# Identification of a crystal with a specified work function among films that contain oxygen

PBE calculations in Quantum ESPRESSO are used to identify, among 11 films that contain oxygen, a crystal whose work function equals 4.605 eV within 0.060 eV. One candidate is calculated at a time.

The mean nearest-neighbour distance of each candidate, as known from earlier calculations, is listed in the following table.

```
candidate       crystal structure                     film  mean nearest-neighbour distance (Å)
Nb2CO(10-10)                 R-3m                    5.5 Å                                 2.09
LiCoO2(11-20)                R-3m                    8.5 Å                                 1.91
NaNbO2(11-20)            P6_3/mmc                    4.5 Å                                 2.02
Ti3GeO2(10-10)                  –  10 Å, Ge at the surface                                 2.12
Ti2O3(100)                   Pnma                   11.8 Å                                 2.00
LaSbSe2O(100)              P4/nmm                    6.1 Å                                 2.52
VO2(001)                 P4_2/mnm                    4.3 Å                                 1.81
Hf2CO(10-10)                 R-3m                    5.6 Å                                 2.12
ZnBe3O4(010)                 Amm2                   10.2 Å                                 1.63
VWO4(010)                    Cmmm                   10.3 Å                                 1.94
Sr2CuO3(100)                 Immm                    5.3 Å                                 2.08
```

In previous results for films that contain oxygen, the mean nearest-neighbour distance and the work function tend to move in opposite directions, so a larger mean nearest-neighbour distance is taken to indicate a smaller work function when candidates are selected. A value of 4.952 eV is obtained for VWO4(010), the first candidate. The value exceeds the target, so a candidate with a larger mean nearest-neighbour distance is chosen. For Sr2CuO3(100) (2.08 Å), 3.404 eV is obtained. Linear estimation based on the last two results indicates a mean nearest-neighbour distance of roughly 1.97 Å. The candidate nearest to this, Ti2O3(100) at 2.00 Å, results in 4.548 eV. The target of 4.605 eV is thus met by this crystal, and no further candidates were examined.